We want the biaxial strain in the (001) plane that brings the volume per atom of BaSrTi2O6 (Fm-3m) to 12.648 Å³, with a tolerance of 0.010 Å³. To find it, we run calculations with r2SCAN in VASP at several settings. The available settings are limited to 0, +0.5, +1 and +1.5 %.

The first run, at 0 %, gives 12.396 Å³. So far the result is too low. Here it helps that stretching a crystal usually gives it more volume. Following that, we move to +0.5 %, which gives 12.479 Å³. Drawing a straight line through the last two points, we expect the target near +1.52 %. We run the closest setting, +1.5 %, and get 12.649 Å³. That is close enough to the target of 12.648 Å³, and we can stop.